# Finding the volume per atom that sets the pressure of SiC (zinc blende)

Worked exercise: using r2SCAN+D4 in the unnamed plane-wave code, determine the volume per atom for which the pressure of SiC (zinc blende) equals -0.4 GPa to within 0.9 GPa. The calculations can be carried out only at the following settings: 9.855, 10.265, 10.471 and 10.676 Å³.

The first run, at 10.676 Å³, gives -8.3 GPa.
Our value is too low at this stage. Since a smaller volume means a higher pressure, the next setting to try is 10.265 Å³, and it gives 0.0 GPa.
The value is now close enough to -0.4 GPa, and no further runs are needed.
Interpolated between the runs, the setting for exactly -0.4 GPa comes out at about 10.285 Å³.